**Dependence of the volume per atom of WMoTe2S2 (P3m1) on biaxial strain in the (0001) plane**

Calculations with PET-OMat-S+D3(BJ) in UPET were used to establish at which biaxial strain in the (0001) plane the volume per atom of WMoTe2S2 (P3m1) comes to 21.4 Å³, with a tolerance of 0.1 Å³. Only the settings 0, +1.5, +3 and +4.5 % can be used for the runs.

An initial calculation at 0 % resulted in 20.4 Å³.

It is known that stretching a crystal usually gives it more volume. Because the current value is too low, +1.5 % was chosen next, and it yielded 20.9 Å³.

From a straight line through the last two points, the target is expected at approximately +3.0 %, so the nearest available setting, +3 %, was used next, giving 21.4 Å³.

The target of 21.4 Å³ is thereby met within the tolerance, and the search was stopped.